The question is which pressure gives W3MoS8 (Imm2) a lattice parameter a of 3.14 Å, within 0.01 Å. It was answered by calculations with rev-vdW-DF2 in Quantum ESPRESSO. Calculations are available only at the following settings: 0, 2, 4 and 8 GPa.

The first run, at 2 GPa, gives 3.16 Å.

The value so far is too high. Since pressure usually shortens the lattice parameters, the next setting to try is 4 GPa, which gives 3.14 Å.

That meets the target within the tolerance, which ends the search after two runs.